Adjusting biaxial strain in the (0001) plane to obtain a given volume per atom for In3As2P (P3m1)

The aim is to find, by calculation with PBE in VASP 6.6.1, the biaxial strain in the (0001) plane for which the volume per atom of In3As2P (P3m1) equals 29.7 Å³ within 0.1 Å³. Calculations are available at -1.5, 0, +1.5 and +3 % and at no other settings.

Starting at 0 % gives a value of 28.6 Å³. With the current result too low, the next step follows from the fact that stretching a crystal usually gives it more volume. That step is +1.5 %, and its value is 29.2 Å³.

Drawing a straight line through the two latest points, one expects the target at roughly +2.8 %. At +3 %, the nearest setting available, the calculation gives 29.8 Å³. That is close enough to the target of 29.7 Å³, so no further run is needed.